For Nb3Sb (Pm-3n), the in-plane stress depends on biaxial strain in the (111) plane. Which value gives 2.795 GPa, within 0.600 GPa? r2SCAN calculations in the unnamed code decide. The choice of settings is fixed. Calculations can be done at -2, -1, +1 and +2 %, and at no other values.

The first run, at -2 %, gives -6.263 GPa.

Here the result is too low. It is known that more stretching needs more tensile stress. Following this, we try +1 %. It yields 2.689 GPa. The result matches 2.795 GPa within the tolerance. We stop here.